### Biaxial strain in the (001) plane required for a given maximum lasting d-shell moment of Co2NiRh (Pmm2)

At what biaxial strain in the (001) plane does Co2NiRh (Pmm2) have a maximum lasting d-shell moment of 0.91 μB, within 0.01 μB? Calculations with PBEsol+DMFT in w2dynamics 1.1.5 on the bands of Quantum ESPRESSO 7.5 answer this. Relaxed structures served as input, obtained beforehand with PBEsol. DMFT describes the paramagnet at 600 K. The data cover the settings -0.75, 0, +0.75 and +1.5 % and no others.

Starting at +1.5 % yields 0.97 μB. Too high a value at the very first setting, which lies at one end of the range, leaves settings on one side only. Of these, 0 % is tried next and gives 0.91 μB. Here the result is close enough to 0.91 μB to fall within the tolerance, which ends the search.